The question here is which of 9 crystals of space group P3m1 has a volume per atom of 25.8 Å³, within 0.3 Å³. The volume per atom is calculated one candidate at a time with PBEsol in Quantum ESPRESSO.

Each candidate's mean atomic mass, which is known beforehand, is given below.

| candidate | mean atomic mass (u) |
|---|---|
| TiSi5C6 | 21.70 |
| Ge5C | 62.53 |
| Ga4AsN3 | 49.48 |
| Al4GaBN6 | 22.71 |
| YSc3Al2O9 | 28.12 |
| TiHgCO | 69.12 |
| Si2Sn5C | 82.72 |
| ScBAs2 | 51.40 |
| GaAl3N4 | 25.84 |

For crystals of space group P3m1, previous results indicate that the volume per atom is mostly larger where the mean atomic mass is higher. This trend is used to choose candidates.

For GaAl3N4, the first crystal calculated, the result is 10.7 Å³.

Since the value is too low, the next candidate is Si2Sn5C, with a higher mean atomic mass of 82.72 u. Its result is 26.0 Å³.

It matches the target of 25.8 Å³ within the tolerance, and the search stops after two runs.